Calculations with PBE in the unnamed code determine the biaxial strain in the (100) plane that brings the volume per atom of Pb6Te2SeS3 (C2/m) to 30.393 Å³ within 0.040 Å³. The available settings are limited to -1, -0.5, 0, +0.5 and +1 %.

The first run, at 0 %, gives 30.208 Å³. Current value: too low. Because stretching a crystal usually gives it more volume, the search moves to +1 % and obtains 30.597 Å³. By a straight line through the last two runs, the target lies at about +0.48 %. Run at +0.5 %, the nearest available: 30.402 Å³. Done: +0.5 %, 30.402 Å³, after three runs.

The runs described above, in order:

| strain (%) | volume per atom (Å³) |
|---|---|
| 0 | 30.208 |
| 1 | 30.597 |
| 0.5 | 30.402 |